Which of 12 crystals of four elements has an effective electron mass of 0.417 mₑ, within 0.020 mₑ? To find out, we calculate the effective electron mass with LDA in VASP, one candidate at a time. Previous calculations provide a starting point: the minimum direct gap of each candidate, shown here.

| candidate | structure | minimum direct gap (eV) |
|---|---|---|
| TaNbH2O6 | R-3 | 2.6 |
| Zn3BeCd4Se8 | Pm | 0.8 |
| AlInCu2O4 | C2/m | 1.3 |
| AlCdS2Cl | P2/m | 1.6 |
| Mg2GaAgTe4 | I-42m | 1.2 |
| SrLi2GeS4 | I-42m | 1.9 |
| Hf2SiGeO8 | C2/m | 1.6 |
| LaYSc2O6 | Cm | 3.4 |
| CaMgSi2O6 | C2/c | 5.2 |
| Be2Cd2SeS3 | Pmm2 | 1.4 |
| La2AlGaO6 | P4/mmm | 3.6 |
| TiSnPb2O6 | Pmm2 | 2.3 |

The choice is guided by a pattern seen earlier in crystals of four elements. Those whose minimum direct gap is larger mostly have a larger effective electron mass. The first candidate is LaYSc2O6, with an effective electron mass of 1.335 mₑ. The result is above the target, so we turn to a crystal with a smaller minimum direct gap, namely Zn3BeCd4Se8 (0.8 eV), which gives 0.090 mₑ. The result is below the target, so we turn to a crystal with a larger minimum direct gap, namely SrLi2GeS4 (1.9 eV), which gives 0.402 mₑ. That settles it: this crystal is the one we were after.